This search looks for the number of layers at which Sn2SeS (Pmc2_1) has a minimum direct gap of 1.25 eV, within 0.02 eV. Each run uses LDA in GPAW. Before these calculations, all structures had been relaxed with r2SCAN+rVV10. Runs are available only at 1, 2, 3 and 4 layers.

The first setting is 3 layers. It gives 1.12 eV. The value falls short of the target. With only one run the direction is unclear. At 4 layers, the second run gives 1.02 eV.

The result moved away from the target. A run on the other side, at 1 layer, gives 1.40 eV. The target lies between the results at 1 layer and 3 layers. The next run is at 2 layers, between them. It gives 1.24 eV. The search finished after four runs. The last result is within the tolerance.